**Search for the strain along [001] under uniaxial stress that gives Cd3HgSeS3 (Pm) a target minimum direct gap**

At which strain along [001] under uniaxial stress does Cd3HgSeS3 (Pm) have a minimum direct gap of 0.32 eV? A deviation of up to 0.01 eV is accepted. The search uses PBEsol calculations run in VASP. Calculations can be performed at -1.5, 0, +1.5 and +3 % and at no other setting.

A first run at +3 % gives 0.27 eV.

The first run used a setting at one end of the range. Its result was too low. Only settings on one side now remain. The next run uses +1.5 %. It gives 0.32 eV. This lies within the tolerance. The search ends after two runs.